# Tuning the pressure to reach a chosen volume per atom for Li2Te (antifluorite)

For Li2Te (antifluorite), the question was which pressure would bring the volume per atom to 23.2 Å³, within 0.1 Å³. Runs with r2SCAN in GPAW were made to settle it. Runs could be carried out only at 0, 0.5, 1 and 1.5 GPa, so the search was restricted to these settings.

At 0.5 GPa, the first calculation gave 22.8 Å³. Given a value that was too low, and given that pressure lowers the volume per atom, the search moved to 0 GPa. The calculation returned 23.2 Å³. This was within the tolerance of the target, and the search ended after two runs.